The aim is to find, among 11 crystals that contain titanium, a crystal whose basal-plane Drude plasma energy is 1.53 eV within 0.20 eV. We calculate one candidate after another, using PBE in VASP. Earlier calculations provide the Fermi velocity of every candidate. We collect them in the following table.

| candidate | structure | mean Fermi velocity (×10⁵ m/s) |
|---|---|---|
| HfTiC | R3m | 3.12 |
| TiTaMo2 | P4/mmm | 4.37 |
| TiCoCuPd | P4mm | 2.59 |
| TiAl2Ag | P3m1 | 2.31 |
| TiCuRuW | P4mm | 3.63 |
| TiNbCN | R3m | 6.15 |
| Ti2AlCu | P3m1 | 2.58 |
| TiWC | P3m1 | 2.19 |
| TiAl | I4_1/amd | 3.04 |
| TiAlCoAg | P4mm | 2.87 |
| TiAl2W | I4/mmm | 4.29 |

To choose the next candidate, we rely on a trend seen in earlier results for crystals that contain titanium: a higher Fermi velocity mostly comes with a higher basal-plane Drude plasma energy.

We start with TiAl2W, which gives 3.90 eV. That is too high, so next comes a crystal with a lower Fermi velocity: TiCoCuPd, whose Fermi velocity is 2.59 ×10⁵ m/s. It gives 2.89 eV. Too high, so we move to a lower Fermi velocity and try TiWC (2.19 ×10⁵ m/s). Its result is 1.54 eV. This crystal meets the target of 1.53 eV within the tolerance, which ends the search after three runs.